At which biaxial strain in the (001) plane does the density of ZrAlCN (P4/mmm) reach 5.322 g/cm³, within 0.010 g/cm³? PBEsol calculations in the unnamed plane-wave code are used to find out. Runs are available only at -1.5, -0.75, 0, +0.75 and +1.5 %.

Run 1 at 0 %: 5.426 g/cm³. Because stretching a crystal usually lowers its density, a value that is too high calls for a move toward +0.75 %. That run gives 5.374 g/cm³. The last two results, joined by a straight line, point to about +1.50 %. We run the nearest available setting, +1.5 %, and obtain 5.321 g/cm³. This meets the target of 5.322 g/cm³ within the allowed deviation. No further runs are needed.

The runs described above are summarized below in chronological order.

```
strain (%)  density (g/cm³)
0                     5.426
0.75                  5.374
1.5                   5.321
```